# A search among crystals of three elements for a chosen volume per atom

GAM calculations in VASP 6.6.1, done one candidate at a time, are used to find which of 11 crystals of three elements has a volume per atom within 0.4 Å³ of 12.1 Å³.

We already have the mean atomic mass for each crystal, as follows.

\begin{tabular}{lr}
\hline
candidate & mean atomic mass (u) \\
\hline
Al2NiAg (Heusler) & 55 \\
AlFeO3 (R3c) & 26 \\
Ti2CuRu (P4/mmm) & 65 \\
TaAl3Ni2 (P4/mmm) & 63 \\
Zr6In2Ni (P-62m) & 93 \\
InPd6Sn (Fm-3m) & 109 \\
Ga2PN (P4/mmm) & 46 \\
Sr2PdO3 (Immm) & 55 \\
Al2CoNi (Heusler) & 43 \\
Al3Ni2Pt (P4/mmm) & 66 \\
SrIrAs (P6\_3/mmc) & 118 \\
\hline
\end{tabular}

Among crystals of three elements, a higher mean atomic mass has mostly gone with a larger volume per atom in earlier results. This guides which candidate to try next.

Al2NiAg is the first candidate. Its result is 14.3 Å³. The result lies above the target, so we pick Al2CoNi, whose mean atomic mass of 43 u is lower. Its result is 11.9 Å³. This crystal therefore meets the target of 12.1 Å³, and the search is complete.